# Screening crystals of space group Pm-3m that contain selenium for a target effective electron mass

Which of 8 crystals of space group Pm-3m that contain selenium has an effective electron mass of 0.311 mₑ, to within 0.006 mₑ? To answer this, the effective electron mass is calculated for one candidate at a time, with PBE in Quantum ESPRESSO.

Earlier calculations give the band gap for every candidate, as set out in the following table.

| candidate | band gap (eV) |
|---|---|
| K8Te3Se | 2.1 |
| Rb8SeS3 | 1.9 |
| Li8SeO3 | 2.7 |
| Sr4SeO3 | 2.6 |
| Sr4SeS3 | 2.4 |
| Sr4Se3S | 2.3 |
| Li8Se3O | 2.4 |
| Rb8Se3S | 1.8 |

Among crystals of space group Pm-3m that contain selenium, a larger band gap has mostly gone together with a larger effective electron mass in earlier results, and this is used to choose among the candidates. For the first candidate, Sr4SeS3, the effective electron mass comes out at 0.416 mₑ. That is too high, so the next candidate is a crystal with a smaller band gap: K8Te3Se, whose band gap is 2.1 eV. It gives 0.309 mₑ. This crystal is therefore the one we were looking for, and no further candidates need checking.